At which share of As replaced by Sb does the density of Al4As3P (Pmm2) reach 3.88 g/cm³, within 0.02 g/cm³? Calculations with r2SCAN in VASP can answer this. Runs were possible at a fixed set of settings only. These were 0, 33.3, 66.7 and 100 %.

A first calculation at 66.7 % gives 3.74 g/cm³. The result is below the target. We need a second point to learn the direction. At 100 %, we get 3.88 g/cm³. That meets the target of 3.88 g/cm³, so the search is over.